The aim of this search is to find which of 8 crystals of space group R-3c has a minimum direct gap of 3.77 eV, within 0.20 eV. The minimum direct gap is calculated for one candidate at a time with LDA in CP2K. All calculations start from structures that had previously been relaxed with r2SCAN. Each candidate's mean atomic mass, known beforehand, is given in the following table.

```
candidate  mean atomic mass (u)
FeBO3                     22.93
LaCrS3                    57.42
CaCO3                     20.02
InBO3                     34.73
GaBO3                     25.71
AlF3                      20.99
Ga2O3                     37.49
LaCrO3                    47.78
```

Within crystals of space group R-3c, earlier results suggest that the minimum direct gap is mostly smaller where the mean atomic mass is higher. The candidates are chosen with this in mind.

The search started from CaCO3, for which the calculated minimum direct gap is 5.08 eV.

Because the result is too high, a candidate with a higher mean atomic mass followed, namely GaBO3 with 25.71 u. The calculated value is 4.07 eV.

The result lies above the target. Accordingly, InBO3 was selected, whose mean atomic mass of 34.73 u is higher. Its calculation yielded 3.14 eV.

The search has concluded without a match. On the basis of the results so far and the rule that guided the search, the wanted crystal should have a mean atomic mass between 25.71 u and 34.73 u, but none of the untried candidates falls in that interval. The closest result was that of GaBO3, at 4.07 eV.